For ScRu (CsCl type), the aim is a lattice parameter a of 3.167 Å, within 0.001 Å, and the share of Sc replaced by Zr needed for it is sought through calculations with PBEsol in the unnamed code. Runs could be performed at 0, 6.25, 12.5 and 25 % and at no other settings.

The first run, at 12.5 %, gives 3.174 Å.

A second run at 6.25 % is needed, because the value is too high and one run does not reveal which way to move. It gives 3.171 Å.

Further along, at 0 %, the value becomes 3.167 Å, the previous step having been too short.

That result is within the tolerance, and no further runs were needed.